Search among 9 crystals that contain indium for an effective electron mass of 0.390 mₑ, within 0.010 mₑ. Method: PBE in SIESTA 5.4.2, one candidate per run.

For each candidate, the band gap is already available from earlier calculations. Values are listed below.

| candidate | structure | band gap (eV) |
|---|---|---|
| ScInN2 | Imma | 0.562 |
| AlIn5P6 | Pm | 0.888 |
| LuInSi2O7 | C2 | 3.279 |
| Al2InBN4 | Pm | 2.111 |
| ScAlGa6In4N12 | Cm | 0.712 |
| Cs4InTl3I8 | P-3m1 | 2.668 |
| Sc3AlInN5 | R3m | 0.886 |
| Sc2AlInO6 | Cm | 3.000 |
| ScGa3In2N6 | Pm | 0.729 |

Earlier results for crystals that contain indium show that those with a larger band gap mostly have a larger effective electron mass. This guides the choice of candidates. First candidate: Sc2AlInO6. Its effective electron mass is 0.412 mₑ. A candidate with a smaller band gap should bring the value down. The next one is Cs4InTl3I8, whose band gap is 2.668 eV, and it gives 0.388 mₑ. This crystal is the one sought. Search complete.